The task is to find the share of Te replaced by P at which LaTe (rock salt) has a transverse speed of sound of 1.50 km/s. A result within 0.02 km/s counts. We use PET-OMAD-S in UPET 0.3.1. Keep in mind that we cannot pick any setting we like. Runs exist for 25, 50, 75 and 100 % and nothing else.

We start at 75 %. The result is 1.89 km/s.

The result lies above the target. One run gives no direction, so we test 100 %. That gives 1.91 km/s.

That step made things worse. We switch to the other side and test 50 %. It returns 1.77 km/s.

We moved toward the target but stopped short. The next run is at 25 %, further on. The result is 1.49 km/s.

That is within the tolerance, so the search ends.